## Searching crystals that contain scandium for a target effective hole mass

We search 15 crystals that contain scandium for an effective hole mass of 2.14 mₑ within 0.07 mₑ, calculating each candidate separately with PBEsol in CP2K.

Earlier calculations give the minimum direct gap of each candidate, listed below.

| candidate | structure | minimum direct gap (eV) |
|---|---|---|
| ScAlGa2N4 | P-4m2 | 2.430 |
| LuScO3 | P3m1 | 3.913 |
| YScAl2O6 | P-3m1 | 4.190 |
| ScAl2GaN4 | P4mm | 0.678 |
| La2ScAlO6 | R-3 | 4.490 |
| ScAl2GaN4 | P2/m | 1.770 |
| YScTa2O8 | Cm | 3.904 |
| ScAl2InS6 | R3 | 2.084 |
| ScGa2InS6 | P-3m1 | 0.443 |
| ScAl2GaS6 | R3 | 1.546 |
| YScGaN3 | P3m1 | 1.728 |
| ScB3O6 | C2 | 4.498 |
| Sc2ZnO4 | spinel | 2.955 |
| YScAl2O6 | R3 | 4.799 |
| ScAlO3 | R3c | 4.853 |

Among crystals that contain scandium, a larger minimum direct gap mostly goes with a larger effective hole mass, according to earlier results. The search uses this to pick candidates.

For ScAl2GaS6, the first candidate, the calculation yields 0.94 mₑ. The result falls short of the target. We pick ScB3O6, with a larger minimum direct gap of 4.498 eV, and obtain 2.12 mₑ. With this result inside the tolerance, the search is complete.